# Band gap of ZrSi4GeN8 (Pm) and the strain along [001] under uniaxial stress required for a given value

The task is to find the strain along [001] under uniaxial stress at which ZrSi4GeN8 (Pm) has a band gap of 3.89 eV, to within 0.01 eV. The answer is sought through HSE06@PBE calculations in GPAW. Before these calculations, the structures were relaxed with PBE. The available runs are limited to the settings 0, +1, +2 and +3 %.

At +2 %, the starting point, the result is 3.79 eV.

With the value too low and only one run available, the direction is unknown, and a second run at +1 % returns 3.85 eV.

A straight line through the last two runs reaches the target at about +0.3 %. The nearest available setting, 0 %, gives 3.89 eV.

This falls within the tolerance of the target, so the search ends.